The aim of this experiment is to find the biaxial strain in its plane at which BiSbTe3 (single layer) has a mean nearest-neighbour distance of 3.044 Å, with a tolerance of 0.001 Å. The runs use PBEsol in VASP. The possible settings for a run are limited to -1, -0.5, 0, +0.5 and +1 %, so the answer has to be found among these values.

Run 1 is made at -0.5 %. It gives 3.035 Å. The present result is too low, and stretching a crystal usually moves its atoms apart. This points to 0 % as the next setting. There the value comes out at 3.039 Å.

A linear estimate from the last two points puts the target near +0.62 %, so the run is made at +0.5 %, the closest setting available, and gives 3.044 Å. That is within the tolerance, and no further run is needed.